Here the search runs over 9 crystals that contain gallium, seeking a mean nearest-neighbour distance of 2.55 Å within 0.02 Å. We compute one candidate at a time, with MACE-MPA-0 in MACE 0.3.16.

As a guide, the following table lists the mean atomic mass of each candidate, which is known beforehand.

| candidate | structure | mean atomic mass (u) |
|---|---|---|
| Al2GaBP4 | Cm | 32.3 |
| AlGa4In3P8 | Pm | 56.1 |
| AlGa2N3 | P6_3mc | 34.7 |
| Ga3Fe3N4Cl4 | Imm2 | 41.0 |
| AlGa6Sb7 | Imm2 | 92.7 |
| Be4GaRe | F-43m | 48.7 |
| Ga2In4As3P3 | P1 | 76.4 |
| YSc2GaN4 | I4/mmm | 38.1 |
| AlGa3As2P2 | Cm | 56.0 |

We choose with a rule drawn from earlier results for crystals that contain gallium: a higher mean atomic mass mostly means a larger mean nearest-neighbour distance.

For the first candidate, YSc2GaN4, the calculation gives 2.19 Å.

Too low. The next candidate, Ga2In4As3P3, has a higher mean atomic mass (76.4 u) and gives 2.49 Å.

To bring the value up, we pick AlGa6Sb7, whose mean atomic mass of 92.7 u is higher. This yields 2.68 Å.

The search ends without a match. On the results so far and the rule guiding the search, the crystal sought should have a mean atomic mass between 76.4 u and 92.7 u, yet none of the untried candidates falls in that range. The closest result was that of Ga2In4As3P3, at 2.49 Å.